# Finding the strain along [0001] under uniaxial stress at which WMoN2 (P-3m1) reaches a target Fermi velocity

We sought the strain along [0001] under uniaxial stress at which the Fermi velocity of WMoN2 (P-3m1) reaches 7.14 ×10⁵ m/s, within 0.02 ×10⁵ m/s, using PW91 calculations in VASP. The crystal structures used here had previously been relaxed with PBE. Only the settings -1.5, 0, +1.5 and +3 % are accessible in the present set of runs.

The first run, at +3 %, gives 6.89 ×10⁵ m/s. +1.5 % was tried next, because the first run, made at the end of the range of settings, gave a value that was too low and left candidates on one side only. It gave 7.15 ×10⁵ m/s. The target is thus reached at +1.5 %, with 7.15 ×10⁵ m/s, after two runs.